The aim is a strain normal to the plane of −1.90 % for ZnAl2Ni (P2_1/m), within 0.20 %, by changing the biaxial strain in the (010) plane. Each setting was calculated with PBE, using VASP. Keep in mind that we can only run the calculations at -2, -1, +1 and +2 %, so the answer has to be one of those settings.

At −1 %, the starting point, the result is 1.25 %. The current result is too high, and a crystal that is stretched in a plane usually gets thinner across it. Putting those two together, the next setting to try was +2 %. It gave −1.99 %.

This result is within the tolerance, which ends the search. To hit −1.90 % exactly, interpolation between the runs suggests a setting near +1.92 %.